# A search among crystals of space group P3m1 that contain oxygen for a chosen net spin moment per atom

The task is to find, among 9 crystals of space group P3m1 that contain oxygen, one with a net spin moment per atom of 1.37 μB, within 0.05 μB. Candidates are calculated one after another with PBE in the unnamed plane-wave code.

The table below gives the mean nearest-neighbour distance for each candidate, taken from earlier calculations.

| candidate | mean nearest-neighbour distance (Å) |
|---|---|
| ZnCuO2 | 1.9739 |
| MgCd2CoO4 | 2.0319 |
| LaErO3 | 2.3239 |
| FeCuSO | 2.0824 |
| FeCuSeO | 2.0949 |
| LaGd3O6 | 2.3525 |
| MgZn4CuO6 | 1.9868 |
| FeCuTeO | 2.1292 |
| GdScO3 | 2.1746 |

Earlier results for crystals of space group P3m1 that contain oxygen show that those with a larger mean nearest-neighbour distance mostly have a larger net spin moment per atom, and we use this to guide the choice.

We start with FeCuSO, which gives 1.09 μB. Since the result is below the target, the next candidate should have a larger mean nearest-neighbour distance. We choose FeCuTeO (2.1292 Å), which gives 1.01 μB. This goes against the rule: FeCuTeO is further from the target, not closer. The mean nearest-neighbour distance evidently does not decide everything, and the search goes on. Because the last result is too low, the next choice is GdScO3, a crystal with a larger mean nearest-neighbour distance (2.1746 Å). It gives 1.40 μB. This crystal meets the target within the tolerance, and no further candidates need to be checked.